The question here is what pressure brings the lattice parameter c of Sc2Al2GaInN6 (C2) to 5.33 Å, to within 0.01 Å. Calculations with MACE-MPA-0 in MACE answer it. The settings we could run are 0, 4, 8 and 16 GPa. Nothing in between was computed.

Starting point 0 GPa, result 5.39 Å.

The value so far is too high. Since pressure usually shortens the lattice parameters, the next run goes to 4 GPa, which gives 5.36 Å.

The last two runs, joined by a straight line, hit the target at roughly 8.0 GPa. 8 GPa is the nearest setting I can use, and it gives 5.33 Å.

Good enough. The search ends here, after three runs in total.

A summary of each run follows, listed in the order it was done.

| pressure (GPa) | c (Å) |
|---|---|
| 0 | 5.39 |
| 4 | 5.36 |
| 8 | 5.33 |